This memo records a search for the strain along [001] under uniaxial stress at which Ge9Sn (Imm2) has a volume per atom of 24.921 Å³, within 0.009 Å³, using GFN1-xTB in tblite 0.8.0. The set of permitted settings is -0.8, 0, +0.8 and +1.6 %. Runs outside this set are not possible.

Run 1 at 0 %: 24.986 Å³. Status: too high. Because stretching a crystal usually gives it more volume, the search moves to -0.8 %, which yields 24.924 Å³. The run at -0.8 % gives 24.924 Å³, which meets the target of 24.921 Å³. Total: two runs.